Determination of the biaxial strain in the (10-10) plane at which Cr2O3 (R-3c) reaches a specified in-plane stress

This entry records the search for the biaxial strain in the (10-10) plane at which the in-plane stress of Cr2O3 (R-3c) reaches -3.680 GPa, within 0.700 GPa. Each run is a MACE-MPA-0 calculation performed in MACE. Calculations are available only at the following settings: -2, -1, +1 and +2 %.

The first run, at +2 %, gives 6.206 GPa.

So far the result is too high. It is known that more stretching needs more tensile stress. The search therefore moves to -1 %, which yields -3.426 GPa.

With this result inside the tolerance, the search is complete after two runs.